Using SevenNet-0 in SevenNet, calculate the mean nearest-neighbour distance of 12 crystals that contain titanium one by one until one comes to 1.82 Å within 0.02 Å.

The mean atomic mass of each candidate is already known:

| candidate | structure | mean atomic mass (u) |
|---|---|---|
| TiMoC | R3m | 51.9 |
| BaZrTiSnO6 | P4mm | 49.1 |
| YScTi2O6 | P3m1 | 32.6 |
| Ti5S8 | C2/m | 38.1 |
| TiCrCo2Sb2 | R3m | 76.9 |
| Sr2TiBiO6 | P4/mmm | 52.8 |
| Ti3Pt3Si2Ge | P-6 | 95.3 |
| HfTi2MoO8 | C2/m | 41.5 |
| TiTaPN | I-4m2 | 68.4 |
| Ti3TaCN3 | P-6m2 | 47.3 |
| TiSiO4 | Cmmm | 23.3 |
| HfTiCrN3 | Imm2 | 53.4 |

In earlier results for crystals that contain titanium, a larger mean nearest-neighbour distance was mostly found together with a higher mean atomic mass. This steers the choice.

For HfTiCrN3, taken first, the calculated mean nearest-neighbour distance is 2.09 Å.

Too high, so next a crystal with a lower mean atomic mass: YScTi2O6 (mean atomic mass 32.6 u), which gives 2.10 Å.

The result for YScTi2O6 moved away from the target, against the rule of thumb, so mean atomic mass is not all that counts. Carrying on. Since the last result is too high, tried TiSiO4 (a lower mean atomic mass, 23.3 u) and got 1.83 Å.

TiSiO4 meets the target with 1.83 Å, after three runs.